**Picking out one of the crystals of three elements by its formation energy**

Our goal is a formation energy of -1.01 eV/atom, within 0.10 eV/atom, among 8 crystals of three elements. We compute the formation energy of one candidate after another with SevenNet-0+D3(BJ) in SevenNet.

The next table collects the mean nearest-neighbour distance for each candidate, as found in earlier calculations.

| candidate | structure | mean nearest-neighbour distance (Å) |
|---|---|---|
| SiPbAs2 | R3m | 2.453 |
| Sb3As5O12 | P1 | 1.843 |
| HfGeO4 | C2/m | 1.850 |
| LiLuO2 | I4_1/amd | 2.185 |
| NaNbS3 | R3c | 2.376 |
| CsRb3H4 | Pm-3m | 3.044 |
| TaNbSb2 | Pc | 2.776 |
| Al3GaO6 | R-3 | 1.873 |

The choice follows a trend seen in earlier results for crystals of three elements. Those with a larger mean nearest-neighbour distance mostly have a higher formation energy. The first candidate is TaNbSb2. It gives -0.06 eV/atom. The value is too high. Next comes SiPbAs2, whose mean nearest-neighbour distance of 2.453 Å is smaller, and it gives 0.07 eV/atom. Against the rule of thumb, SiPbAs2 leaves us further from the target, which shows the limits of the mean nearest-neighbour distance as a guide. We need a lower value, so we choose LiLuO2, with a smaller mean nearest-neighbour distance of 2.185 Å. Its result is -3.16 eV/atom. We fit a straight line to the last two results and read off a mean nearest-neighbour distance of about 2.363 Å. Next is NaNbS3, whose mean nearest-neighbour distance of 2.376 Å is closest. It gives -0.98 eV/atom. That value matches the target, -1.01 eV/atom, and the search ends after four runs.